This section searches for the biaxial strain in the (0001) plane that gives MgZnAl3GaO8 (R3m) a band gap of 3.86 eV, with a tolerance of 0.02 eV. All runs use PBE, as implemented in CP2K. The geometries were taken from an earlier relaxation with PBEsol. Calculations are available only at -1.6, -0.8, 0, +0.8 and +1.6 %.

The first run, at -1.6 %, gives 4.05 eV. Settings on only one side remain after the first run, at an extreme setting, returned a value that is too high. Running -0.8 % next gives 4.01 eV. Drawing a straight line through the last two results gives about +2.20 % for the target. We use +1.6 %, the nearest available setting, and obtain 3.74 eV. A linear estimate from the last two runs places the target near +0.53 %. The closest setting that can be run is +0.8 %, and it gives 3.87 eV. The target value 3.86 eV is reached within the tolerance, which ends the search.